## A worked search: matching a target Debye temperature among crystals of two elements

Our question: among 10 crystals of two elements, which one has a Debye temperature of 590.34 K, to within 10.00 K? Each candidate is calculated separately with WC in GPAW 26.7.0.

The table below lists the mean nearest-neighbour distance of each candidate, taken from earlier calculations.

\begin{tabular}{lrr}
\hline
candidate & structure & mean nearest-neighbour distance (Å) \\
\hline
BaS & rock salt & 3.18 \\
BaSe & rock salt & 3.28 \\
SrTe & rock salt & 3.30 \\
TaC & rock salt & 2.22 \\
NbP & I4\_1md & 2.52 \\
GaP & wurtzite & 2.37 \\
InAs & zinc blende & 2.63 \\
BaO & rock salt & 2.76 \\
VZn3 & Cu3Au type & 2.67 \\
BeTe & wurtzite & 2.43 \\
\hline
\end{tabular}

A useful pattern from earlier results: among crystals of two elements, a larger mean nearest-neighbour distance mostly comes with a lower Debye temperature. We will use this as a guide. First up is InAs, for which we obtain 236.71 K. To bring the value up toward the target, we try GaP, with a smaller mean nearest-neighbour distance of 2.37 Å. The result is 422.09 K. We are below the target, so we go to TaC, whose mean nearest-neighbour distance of 2.22 Å is smaller. This gives 589.14 K. This lies within the tolerance, so the search ends with this crystal.